To find the strain along [100] under uniaxial stress at which Al2CoRh (P4/mmm) had a uniaxial stress of 2.2 GPa, within 0.4 GPa, a series of MACE-MPA-0 calculations was run in MACE. The calculations were restricted to the settings -1.5, -0.75, +0.75 and +1.5 %, and no other values were accessible.

The first run, at +1.5 %, gave 4.2 GPa. The value so far was too high. Since more stretching needs more tensile stress, the next run used -0.75 %, which gave -2.2 GPa. Drawing a straight line through the last two results placed the target near +0.80 %. The closest setting available was +0.75 %, and it gave 2.1 GPa. The result lay within the tolerance of the target, so the search for 2.2 GPa was complete after three runs.